## Finding the biaxial strain in the (001) plane at which NaLaTi2O6 (I-42m) reached the band gap we wanted

The question was at which biaxial strain in the (001) plane the band gap of NaLaTi2O6 (I-42m) would reach 2.333 eV, within 0.010 eV, and we answered it with PBEsol+U calculations in Quantum ESPRESSO. The geometries came from an earlier relaxation with PBEsol. Only the settings -2.4, -1.2, 0, +1.2 and +2.4 % are admissible for the calculations.

The first run, at -2.4 %, gave 2.496 eV. That first run, at the outermost setting, gave a value that was too high. Nothing lay past it, so we went the other way to -1.2 %, and the result was 2.468 eV. The direction was right but the step was too short. The next run, further on at +1.2 %, gave 2.333 eV. That landed within the tolerance, which ended the search.